**Finding the strain along [100] under uniaxial stress that sets the volume per atom of AlInP2 (P-4m2)**

The task is to find the strain along [100] under uniaxial stress at which AlInP2 (P-4m2) has a volume per atom of 23.270 Å³, within 0.030 Å³. Each trial is a PBE calculation in Quantum ESPRESSO. The settings at which a run can be made are -3.6, -2.4, -1.2 and 0 %, and none besides.

The first run, at 0 %, gives 23.469 Å³. It is known that stretching a crystal usually gives it more volume. With the present result too high, that points us towards −2.4 %, and the calculation there gives 23.192 Å³. Drawing a straight line through the two most recent results, we expect the target near −1.7 %. We therefore run at −1.2 %, the closest setting to hand, and obtain 23.334 Å³. The target of 23.270 Å³ lies between the results for −2.4 % and −1.2 %, which are neighbouring settings, but neither result is within the tolerance. The closer of the two is −1.2 %, with 23.334 Å³. A straight line between the two results reaches the target at about −1.7 %.